The band gap of Ge (diamond) as a function of thickness of a hydrogen-capped film with (001) faces

We seek the thickness of a hydrogen-capped film with (001) faces for which the calculated band gap of Ge (diamond) equals 1.449 eV within 0.040 eV. All runs use PBEsol in GPAW 26.7.0. Only the settings 5.7, 7.1, 8.5 and 10 Å can be computed.

Starting at 8.5 Å, the calculation gives 1.195 eV.

The value is below the target. Since a single point gives no direction, a second run follows at 7.1 Å. It gives 1.473 eV. The result lies within the tolerance of the target value, and the search stops after two runs.